Of 11 crystals of space group P4/mmm, one is sought whose elastic constant C13 is 180.9 GPa, within 4.0 GPa. Runs use PBEsol in the unnamed plane-wave code, one candidate after another. The formation energy of every candidate is already known from earlier calculations. The values are these.

| candidate | formation energy (eV/atom) |
|---|---|
| TiAl5AgMo | −0.241 |
| Cu2AgIr | 0.181 |
| HfVB2 | −0.309 |
| ZnNiRu2 | 0.199 |
| PdMoSi2 | −0.360 |
| TiRuPb2O6 | −1.691 |
| Ta2NbMo3 | −0.173 |
| MnAl | −0.104 |
| Ti2TaAl5 | −0.362 |
| TaNb2Mo3 | −0.152 |
| Ti3Zn2W | −0.173 |

In earlier results for crystals of space group P4/mmm, the elastic constant C13 was mostly higher where the formation energy was higher. This rule, limited to crystals of space group P4/mmm, informs the selection.

The first candidate is Ta2NbMo3, with an elastic constant C13 of 157.3 GPa. That is too low, so next comes a crystal with a higher formation energy: Cu2AgIr, at 0.181 eV/atom. It gives 182.7 GPa. That result meets the target of 180.9 GPa, and the search stops after two runs.